**Screening of crystals of space group Cmm2 for a chosen band gap**

Target: a band gap of 1.28 eV, within 0.09 eV. Candidates: 13 crystals of space group Cmm2. Each is calculated in turn with LDA in SIESTA. The geometries come from a prior relaxation with PBEsol.

Known mean atomic masses of the candidates:

```
candidate,mean atomic mass (u)
Hf2NbVO8,52
SiGeSn2O8,39
Na2Cd3Se2S2,67
TaW,182
Hf2TiSiO8,47
YScSi3N4O3,27
Sc3In5N8,51
Zr2GeSnO8,42
HfSiSn2O8,48
Si2GeSnO8,31
HfGe2SnO8,48
Nb2GeSnO8,42
Ba2SrTi3O9,43
```

Among crystals of space group Cmm2, a higher mean atomic mass mostly goes with a smaller band gap. Earlier results show this. The search uses it as a guide.

The first candidate is Hf2NbVO8. Its band gap comes out as 0.00 eV.

Too low. The next pick is YScSi3N4O3, whose mean atomic mass is lower, at 27 u. It gives 2.39 eV.

A straight line through the last two results puts the target at a mean atomic mass of about 39 u. Among those left, SiGeSn2O8 comes nearest, at 39 u. It gives 1.23 eV.

This is the crystal looked for. The search concludes.